# Finding the biaxial strain in the (100) plane at which HfTi3O8 (C2/m) reaches a target mean nearest-neighbour distance

To find the biaxial strain in the (100) plane at which the mean nearest-neighbour distance of HfTi3O8 (C2/m) is 1.941 Å, within 0.002 Å, I ran a series of calculations with PBEsol in VASP. I should add that I can only run the calculations at -2, -1, 0, +1 and +2 % and at nothing in between.

At 0 %, the first calculation came out at 1.958 Å. Since the value was too high and stretching a crystal usually moves its atoms apart, the sensible next step was -1 %. It gave 1.950 Å. Drawing a straight line through the last two results puts the target at roughly -2.1 %. The closest setting I could use was -2 %, and there the result was 1.942 Å. Since this lies within the tolerance, the search was complete after three runs.

For reference, the table below lists every run from above in the order it was done.

```
strain (%)  mean nearest-neighbour distance (Å)
0                                         1.958
-1                                        1.950
-2                                        1.942
```